Question: at which biaxial strain in the (001) plane does the band gap of NbAlO4 (Cmmm) reach 1.427 eV, within 0.007 eV? We answer this with PBE calculations in VASP 6.6.1. Only the settings -1, 0, +1 and +2 % are available for runs.

The search begins at 0 %, with a result of 1.440 eV. We are above the target. With one point the direction is unclear, so the next run is at −1 %. It yields 1.485 eV. That step moved away from the target. Going the other way, we try +1 %. This gives 1.407 eV. The search ends without a match. The target, 1.427 eV, falls between the results for the neighbouring settings 0 % and +1 %. Both miss it by more than the tolerance. 0 % comes closest, at 1.440 eV. Interpolating linearly gives about +0.4 %.